The aim is to find the biaxial strain in the (001) plane at which the volume per atom of TaNbAl6 (P4/mmm) comes to 15.9 Å³, within 0.1 Å³. Calculations with PBEsol in VASP are used for this. Only the settings -1, -0.5, 0, +0.5 and +1 % are available for runs.

At 0 %, the first calculation yields 15.6 Å³. It is known that stretching a crystal usually gives it more volume. With the current value too low, this points to +1 % as the next setting, which gives 15.9 Å³. This value meets the tolerance, and no further runs are needed.